Which of 8 crystals that contain zinc has a transverse speed of sound of 2.599 km/s, within 0.030 km/s? To find out, the transverse speed of sound is calculated with PBE in VASP for one candidate at a time.

We begin from the volume per atom of the candidates, taken from earlier calculations and given in the table that follows.

```
candidate,structure,volume per atom (Å³)
Zn2Hg2SeS3,P3m1,24.31
Zn2SnO4,spinel,12.04
ZnCd2Te2Se,P3m1,31.76
Zn5Te2SeS2,I-4m2,24.38
YZn,CsCl type,22.93
Zn3Te2S,I-4m2,26.19
ZnGeAs2,P-4m2,23.52
MgZn2SeS2,P3m1,22.27
```

To guide the choice, we rely on earlier results for crystals that contain zinc: in these, a larger volume per atom is mostly found together with a lower transverse speed of sound. The search opens with ZnCd2Te2Se, which gives 1.722 km/s. The result lies below the target, and we therefore turn to a crystal with a smaller volume per atom: MgZn2SeS2, whose volume per atom is 22.27 Å³. It gives 2.636 km/s. A linear estimate based on the last two points places the target at a volume per atom of roughly 22.65 Å³. We therefore calculate YZn, whose volume per atom of 22.93 Å³ is closest, and obtain 2.429 km/s. Here the search stops with no hit. The rule behind the search, applied to the results gathered so far, calls for a volume per atom between 22.27 Å³ and 22.93 Å³. No candidate left untried lies between these bounds. The best result obtained is still that of MgZn2SeS2, which gave 2.636 km/s.